At which share of Zn replaced by Be does the lattice parameter a of ZnSe (zinc blende) reach 5.6452 Å, within 0.0300 Å? Calculations with PET-OMAD-S in UPET answer this. Calculations are available only at the following settings: 0, 25, 50, 75 and 100 %.

At 100 %, the result is 5.1313 Å. Starting at an extreme setting gave a value below the target. The remaining candidates therefore all lie on one side, and 50 % is tried next. The result is 5.3848 Å.

The direction was right, the step too small. A run at 0 %, further on, gives 5.6357 Å. This lies within the tolerance of the target, so the search ends after three runs.